**Search over pressure for a target phonon-limited resistivity at 300 K of Ta2C (CdI2 type)**

Calculations with PBEsol in the unnamed plane-wave code are used to find the pressure at which the phonon-limited resistivity at 300 K of Ta2C (CdI2 type) comes to 13.79 μΩ cm, within 0.08 μΩ cm. For this question, results can be obtained at 0, 3, 6 and 9 GPa only.

A first run was made at 0 GPa, giving 14.82 μΩ cm.

The first run was made at an end of the available range, and the value obtained was too high. Only settings on one side therefore remain, and 3 GPa is used next. A value of 14.23 μΩ cm is obtained.

A linear estimate from the last two runs places the target near 5.2 GPa. The closest available setting is 6 GPa, where 13.74 μΩ cm was obtained.

As the target is reached within the tolerance, the search is stopped. Three runs were made in all.